Selecting a crystal from crystals of space group P4/mmm by its effective electron mass

This search looks among 9 crystals of space group P4/mmm for one whose effective electron mass is 0.46 mₑ within 0.01 mₑ, calculating candidates one by one with revPBE in SIESTA. The calculations start from structures that had already been relaxed with PBEsol. The minimum direct gap of each candidate is known from earlier calculations and is listed in the following table.

```
candidate  minimum direct gap (eV)
LaYGa2O6                     3.233
NaYGe2O6                     1.863
LuYAl2O6                     3.713
Ba2ZrPbO6                    0.732
LaYSc2O6                     2.629
Ba2TiPbO6                    1.118
LuAl2BiO6                    2.901
Ba2TaAlO6                    1.341
Ba2HfPbO6                    0.678
```

Since earlier results for crystals of space group P4/mmm show a larger minimum direct gap mostly accompanying a larger effective electron mass, the search among them relied on this tendency.

1. Starting with Ba2HfPbO6, the calculated effective electron mass is 0.17 mₑ.
2. With the result too low, the search moves to LuAl2BiO6, whose minimum direct gap of 2.901 eV is larger, and obtains 0.34 mₑ.
3. To raise the result, we choose a crystal with a larger minimum direct gap, LuYAl2O6 at 3.713 eV, which gives 0.46 mₑ.

Its value matches the target of 0.46 mₑ within the tolerance, so this crystal is the one the search was looking for.